We seek the biaxial strain in the (001) plane at which Si (diamond) has a mean nearest-neighbour distance of 2.371 Å, to within 0.002 Å. The answer comes from PBEsol calculations run in Quantum ESPRESSO 7.5. The accessible settings are limited to -2, -1, 0, +1 and +2 %.

The initial run is made at 0 % and gives 2.352 Å. The value so far is too low. It is known that stretching a crystal usually moves its atoms apart. The next run therefore uses +2 %, which gives 2.371 Å. The target of 2.371 Å is thus met within the tolerance. The search ends after two runs.